### MoSiGe (I4mm): strain along [001] under uniaxial stress needed for a given density

For MoSiGe (I4mm), the question is which strain along [001] under uniaxial stress gives a density of 7.782 g/cm³ within 0.007 g/cm³. Each run is a PBEsol calculation in VASP. Calculations are available only at -1.5, -0.75, 0, +0.75 and +1.5 %.

First run: 0 %, giving 7.742 g/cm³. The value so far is too low. Since stretching a crystal usually lowers its density, the next run uses -1.5 %, which gives 7.815 g/cm³. A straight line through the last two runs reaches the target at about -0.82 %. The nearest available setting, -0.75 %, gives 7.778 g/cm³. The setting -0.75 % meets the target, giving 7.778 g/cm³.

Below is a list of all runs, in the order in which they were made.

| strain (%) | density (g/cm³) |
|---|---|
| 0 | 7.742 |
| -1.5 | 7.815 |
| -0.75 | 7.778 |